We have 11 crystals that contain boron and want one with a density of 5.1 g/cm³, give or take 0.1 g/cm³. Each candidate gets its own PBE calculation in VASP 6.6.1. The mean atomic mass of every candidate is already known, as the table below lists.

```
candidate,structure,mean atomic mass (u)
SrB,rock salt,49
LaB6,R-3m,29
CsB3N3,P-62m,30
BAs,P4_12_12,43
ZrAl3B3N,P-62m,27
Ga2BAs3,I-4m2,63
BaMg2B2,Fmmm,42
Al2BP3,P-3m1,26
Si7B,P-6m2,26
Al5Ga4In2BP12,P1,43
B3C4,I4/mmm,11
```

The search draws on a trend in earlier results for crystals that contain boron. Those with a higher mean atomic mass mostly show a higher density.

The search starts with B3C4. Its density is 1.5 g/cm³. That is too low, so we pick a crystal with a higher mean atomic mass: Ga2BAs3, with 63 u. It gives 5.1 g/cm³. This is the crystal the search is after, found after two runs.